The task is to find the biaxial strain in the (0001) plane at which MoSeS (P6_3mc) has a band gap of 0.754 eV, within 0.004 eV, using LDA in Quantum ESPRESSO 7.5. The crystal structures come from an earlier relaxation with rev-vdW-DF2. The choice is limited to -1, 0, +1 and +2 %, since runs are possible only there.

A first run at 0 % yields 0.720 eV. Too low, but a single run gives no direction. A second run at -1 % gives 0.753 eV. That is close enough to 0.754 eV. The search needed two runs in all.